Among 12 crystals that contain aluminium, we look for one with a maximum zone-centre phonon frequency without LO shift of 245.40 cm⁻¹, to within 20.00 cm⁻¹. Each candidate is calculated in turn, with SevenNet-0 in SevenNet.

We start from the known mean atomic mass of each candidate:

| candidate | mean atomic mass (u) |
|---|---|
| Al4Sb3As (R3m) | 68.52 |
| BaAl2AuGe (I4mm) | 92.18 |
| Sc2Al2GaP5 (Imm2) | 36.85 |
| AlGaIn3P5 (R3m) | 59.60 |
| YAlO3 (Imma) | 32.78 |
| Al2FeRu (P4/mmm) | 52.72 |
| AlInO3 (R3c) | 37.96 |
| AlGaIn2Se6 (R3) | 80.02 |
| Y2ScAlO6 (P4/mmm) | 34.57 |
| Zr6Al2CO (C2/m) | 62.93 |
| Sc2Al3InCu3O12 (Cm) | 31.82 |
| Al3PN2 (Imm2) | 23.32 |

Earlier results give a guide for crystals that contain aluminium: when the mean atomic mass is higher, the maximum zone-centre phonon frequency without LO shift is mostly lower.

First up is Al4Sb3As, with a maximum zone-centre phonon frequency without LO shift of 308.65 cm⁻¹. That is too high, so next we take a crystal with a higher mean atomic mass: AlGaIn2Se6, whose mean atomic mass is 80.02 u. It gives 259.85 cm⁻¹. That matches 245.40 cm⁻¹ within the tolerance, so this crystal is our answer.